We have 8 crystals of two elements and want one with a band gap of 2.3 eV, give or take 0.2 eV. Each candidate gets its own vdW-DF-cx calculation in SIESTA 5.4.2. Earlier calculations already give the volume per atom of each candidate, listed below.

| candidate | structure | volume per atom (Å³) |
|---|---|---|
| CdS | wurtzite | 25.1 |
| KI | rock salt | 44.1 |
| K2Se | antifluorite | 37.7 |
| CaF2 | fluorite | 13.6 |
| CsH | rock salt | 32.4 |
| KF | rock salt | 19.1 |
| KCl | rock salt | 31.2 |
| LiCl | rock salt | 16.9 |

In earlier results for crystals of two elements, candidates whose volume per atom is larger mostly have a band gap that is smaller. This guides which one the search tries. LiCl goes first, with a band gap of 6.6 eV. That is too high, so we pick a crystal with a larger volume per atom: K2Se, with 37.7 Å³. It gives 2.2 eV. With that, the search finds its crystal and ends.